Screening crystals of the NiAs type for a given maximum zone-centre phonon frequency without LO shift

Among 9 crystals of the NiAs type, which reaches a maximum zone-centre phonon frequency without LO shift of 369.3 cm⁻¹ to within 7.0 cm⁻¹? Calculations with UPET 0.3.1 at the PET-OMAD-S level, one crystal at a time, decide it.

The table lists the bulk modulus of each candidate, taken from earlier calculations.

<table>
<tr><th>candidate</th><th>bulk modulus (GPa)</th></tr>
<tr><td>AlAg</td><td>112.19</td></tr>
<tr><td>NbP</td><td>178.65</td></tr>
<tr><td>CoBi</td><td>114.63</td></tr>
<tr><td>RhBi</td><td>126.14</td></tr>
<tr><td>GaAs</td><td>75.91</td></tr>
<tr><td>PdTe</td><td>108.99</td></tr>
<tr><td>PdGe</td><td>134.20</td></tr>
<tr><td>AlRh</td><td>170.66</td></tr>
<tr><td>RhSn</td><td>140.04</td></tr>
</table>

For crystals of the NiAs type, earlier results mostly pair a higher bulk modulus with a higher maximum zone-centre phonon frequency without LO shift, and this guides the search. We start with CoBi, which gives 223.1 cm⁻¹. Below the target, hence NbP next, whose bulk modulus of 178.65 GPa is higher. Result: 386.8 cm⁻¹. A straight line through the last two results puts the target at a bulk modulus of about 171.81 GPa. Closest among those left is AlRh (170.66 GPa), which gives 369.8 cm⁻¹. This lies close enough to the target of 369.3 cm⁻¹, which makes this crystal the answer.